Searching crystals of space group Cmm2 for a target minimum optical phonon frequency

The search covers 9 crystals of space group Cmm2 and seeks a minimum optical phonon frequency of 74.8 cm⁻¹, within 4.0 cm⁻¹. The minimum optical phonon frequency of each candidate is calculated separately with PBE in VASP.

The bulk modulus of the candidates, as obtained in earlier calculations, is summarised in the following table.

```json
[
  {"candidate": "SiGeSn2O8", "bulk modulus (GPa)": 193.93},
  {"candidate": "Ga3InSb2As2", "bulk modulus (GPa)": 48.11},
  {"candidate": "SrZrAg2Se4", "bulk modulus (GPa)": 22.33},
  {"candidate": "Hf2SiSnO8", "bulk modulus (GPa)": 211.29},
  {"candidate": "SiGe2SnO8", "bulk modulus (GPa)": 208.47},
  {"candidate": "SrZrAg2S4", "bulk modulus (GPa)": 41.19},
  {"candidate": "NbW2Mo3", "bulk modulus (GPa)": 258.23},
  {"candidate": "Sc2Al3In3N8", "bulk modulus (GPa)": 149.06},
  {"candidate": "BaZrAg2Te4", "bulk modulus (GPa)": 18.24}
]
```

Earlier results for crystals of space group Cmm2 show that those with a higher bulk modulus mostly have a higher minimum optical phonon frequency. This guides the choice of candidates.

1. The search starts with BaZrAg2Te4, whose minimum optical phonon frequency comes out as 21.5 cm⁻¹.
2. Because the result is too low, SiGeSn2O8 is calculated next. Its bulk modulus of 193.93 GPa is higher, and it yields 137.6 cm⁻¹.
3. This result is too high, so the next candidate has a lower bulk modulus: Ga3InSb2As2, with 48.11 GPa. It gives 50.4 cm⁻¹.
4. This result is too low, so the next candidate has a higher bulk modulus: Sc2Al3In3N8, with 149.06 GPa. It gives 97.0 cm⁻¹.

No untried candidate has a bulk modulus between 48.11 GPa and 149.06 GPa, which is the range that the guiding rule and the results so far indicate for the wanted crystal. The search therefore stops at this point. Its closest result was the value of 97.0 cm⁻¹ for Sc2Al3In3N8.